For KMgNiIO6 (P312), we search for the biaxial strain in the (0001) plane that gives a band gap of 1.087 eV within 0.007 eV. The runs use PBEsol in VASP. Calculations are available only at 0, +1.2, +2.4 and +3.6 %.

The search begins at 0 %, with a result of 1.225 eV. The search began at an end of the available settings. That result exceeds the target. The next candidate is +2.4 %, on the only side left. It yields 1.163 eV. The last step went the right way but not far enough. The next run, at +3.6 %, gives 1.090 eV. The tolerance is met, and the search ends here.